The search covers 11 crystals that contain oxygen. For each candidate, VASP calculates the band gap with DSH. The target is 5.7 eV, with a tolerance of 0.2 eV. The calculations start from structures that had already been relaxed with HSE06+D3.

Each candidate's mean atomic mass is available before the search starts. The values are as follows.

| candidate | structure | mean atomic mass (u) |
|---|---|---|
| BaO | rock salt | 77 |
| BaPbO2 | Pmc2_1 | 94 |
| RuO4 | C2/c | 33 |
| Ba3PbO4 | Amm2 | 85 |
| CO2 | rutile | 15 |
| HgO | Pnma | 108 |
| CSO | R3m | 20 |
| SeCO | R3m | 36 |
| PbO | Pbcm | 112 |
| TeCO | R3m | 52 |
| BaPb3O4 | Pm | 103 |

In earlier results for crystals that contain oxygen, the mean atomic mass and the band gap mostly move in opposite directions. Candidates with a higher mean atomic mass are therefore expected to have a smaller band gap. This guides the choice. The search begins with Ba3PbO4, which gives a band gap of 3.4 eV. This result is too low. The next candidate therefore has a lower mean atomic mass. It is TeCO, with a mean atomic mass of 52 u. Its result is 5.6 eV. Its result matches the target of 5.7 eV within the tolerance. This crystal is the one sought.